The target is a density of 7.943 g/cm³ for ZrTi2TaVN5 (Imm2), with a tolerance of 0.005 g/cm³. Runs with SevenNet-0 in SevenNet are made at different values of the strain along [001] under uniaxial stress until it is met. Calculations are available only at -4.5, -3, -1.5 and 0 %.

At 0 %, the first calculation gives 7.878 g/cm³. Because stretching a crystal usually lowers its density, the search can respond to a value that is too low in a definite way. It continues with -3 %. That run gives 7.941 g/cm³. This lies within the tolerance of the target, and the search ends.